Which of the crystals that contain aluminium meets a target effective hole mass

Here the question is which of 16 crystals that contain aluminium reaches an effective hole mass of 1.44 mₑ, within 0.04 mₑ. We answer it by calculating one candidate after another with PBEsol in VASP. For each candidate, earlier calculations already provide the band gap. The following table summarises these values.

\begin{tabular}{lrr}
\hline
candidate & structure & band gap (eV) \\
\hline
Sc2Al2GaSb5 & Cm & 0.7 \\
Al7SbAs2P4 & Cm & 0.6 \\
Al4GaSb4As & Cm & 0.7 \\
Al6SbAs2P3 & C2 & 0.8 \\
AlB3P2N2 & Cm & 0.7 \\
AlGa5As6 & Pmm2 & 0.6 \\
Al4Ga3InAs2P6 & Pm & 1.1 \\
KAl2TlF8 & Cmmm & 5.0 \\
Al2InSb2As & Cm & 0.5 \\
Sr2VAlO6 & Fm-3m & 1.2 \\
Al2PN & Pmc2\_1 & 0.5 \\
Al2Ga3InAsN5 & P3 & 1.3 \\
Al3InAs2P2 & P3m1 & 0.8 \\
AlIn2As3 & Cm & 0.3 \\
K2AlInTe4 & I-42m & 1.2 \\
YbGdAl2O6 & P-3m1 & 3.2 \\
\hline
\end{tabular}

The choice follows a trend from earlier results for crystals that contain aluminium: those with a larger band gap mostly have a larger effective hole mass. The search starts with AlGa5As6, whose effective hole mass comes out at 0.10 mₑ. The result falls short of the target. We turn to a crystal with a larger band gap, KAl2TlF8 with 5.0 eV, and obtain 1.44 mₑ. This crystal is the one the search looks for, so the search ends.